Searching crystals with the zinc-blende structure that contain sulfur for a target longitudinal speed of sound

We search 9 crystals with the zinc-blende structure that contain sulfur for one with a longitudinal speed of sound of 6.36 km/s, within 0.10 km/s. Each candidate is calculated in turn with PBEsol in VASP.

The mean atomic mass is already known for every candidate and is listed below.

```
candidate  mean atomic mass (u)
BeS                       20.54
AgS                       69.97
HgS                      116.33
AuS                      114.52
NiS                       45.38
CdS                       72.23
MgS                       28.18
CuS                       47.80
ZnS                       48.72
```

Among crystals with the zinc-blende structure that contain sulfur, a higher mean atomic mass has in earlier results mostly gone with a lower longitudinal speed of sound, and we use this to pick the next candidate.

Our first choice is CuS, with a result of 5.00 km/s. Too low, so we pick a lower mean atomic mass. For BeS, with 20.54 u, we get 8.77 km/s. Linear estimation from the last two results points to a mean atomic mass of about 37.97 u. Next is NiS, closest at 45.38 u, giving 5.53 km/s. The result is below the target. Next is MgS, with a lower mean atomic mass of 28.18 u, which gives 6.32 km/s. This crystal is the one we were looking for.